## Finding a crystal with a given Fermi velocity among crystals of the CdI2 type

There are 13 crystals of the CdI2 type to choose from. The aim is a Fermi velocity of 8.10 ×10⁵ m/s, within 0.20 ×10⁵ m/s. Candidates are calculated one after the other with PBE in CP2K. The geometries were not relaxed with the same method. They had been relaxed with PBEsol in advance. For every candidate, the mean atomic mass is already known. The table lists it.

```
candidate  mean atomic mass (u)
Ti2N                      36.58
Ta2B                     124.24
Ti2S                      42.60
Co2Cu                     60.47
NbMo2                     94.94
TiW2                     138.52
Ta2Nb                    151.60
Ti2Se                     58.23
W2C                      126.56
Co2Ru                     72.98
NbW2                     153.53
Ti2O                      37.24
RhTe2                    119.37
```

For crystals of the CdI2 type, earlier results indicate that the mean atomic mass and the Fermi velocity tend to rise together. This informs which candidate to try.

1. First, RhTe2 is calculated. Its Fermi velocity is 6.35 ×10⁵ m/s.
2. Too low. We move to a higher mean atomic mass and select NbW2, with 153.53 u. There the value is 8.06 ×10⁵ m/s.

This crystal meets the requirement, and the search ends.